Finding the thickness of a film with (11-20) faces that gave NbN (WC type) a set density of states near the Fermi level

Aim of this series: the thickness of a film with (11-20) faces giving NbN (WC type) a density of states near the Fermi level of 0.573 states/eV per atom within 0.002 states/eV per atom, found from runs with PBE in Quantum ESPRESSO 7.5. Runs were possible only at 4.4, 5.9, 7.4 and 8.9 Å.

Started at 7.4 Å. Result: 0.579 states/eV per atom.

Since the value was too high and one run gave no direction, the next run was placed at 5.9 Å. Result: 0.648 states/eV per atom.

The change went away from the target. Reversed to 8.9 Å, which gave 0.573 states/eV per atom.

The search ended here, since the result was inside the tolerance. Total: three runs.

Each run described above is listed here in the order it was done.

| thickness (Å) | DOS within 0.2 eV of the Fermi level (states/eV per atom) |
|---|---|
| 7.4 | 0.579 |
| 5.9 | 0.648 |
| 8.9 | 0.573 |